## Identification of a crystal with a given band gap among crystals of four elements

This entry searches 15 crystals of four elements for a band gap of 3.93 eV, allowing a deviation of 0.20 eV. Each candidate is calculated separately with HSE06@PBE in GPAW. These calculations start from structures that had been relaxed with r2SCAN. The following table gives the mean atomic mass of every candidate, which is available beforehand:

| candidate | mean atomic mass (u) |
|---|---|
| LuHfNO2 (Pmma) | 79.9 |
| AlGaI6O18 (P3) | 44.1 |
| HfSi2GeO8 (P3m1) | 36.3 |
| Ba2ZrSnO6 (P4/mmm) | 58.1 |
| Zn2Cd3Se2S3 (Cm) | 72.2 |
| Al5InSbAs5 (Pm) | 62.2 |
| BaCaHf2O6 (I-42m) | 63.0 |
| Sr2MgTeO6 (Fm-3m) | 42.3 |
| Al3Ga2InSb6 (Pm) | 88.8 |
| MgCdSn2O6 (R3) | 47.0 |
| CsYBr2Cl2 (R3m) | 75.4 |
| Zr2HfPb3O9 (Cmmm) | 75.1 |
| Cs4ZnAsP (R3m) | 100.4 |
| ZrSiGe2O8 (Cmmm) | 32.7 |
| MgZr2ZnO6 (Cm) | 36.8 |

Earlier results for crystals of four elements show that those with a higher mean atomic mass mostly have a smaller band gap. This guides the choice of candidates.

Starting with AlGaI6O18, one obtains a band gap of 4.91 eV.

A higher mean atomic mass is called for, as the last value was too high. For Ba2ZrSnO6, with a mean atomic mass of 58.1 u, the calculation gives 3.94 eV.

The search thus ends with this crystal, whose value matches the target of 3.93 eV within the tolerance.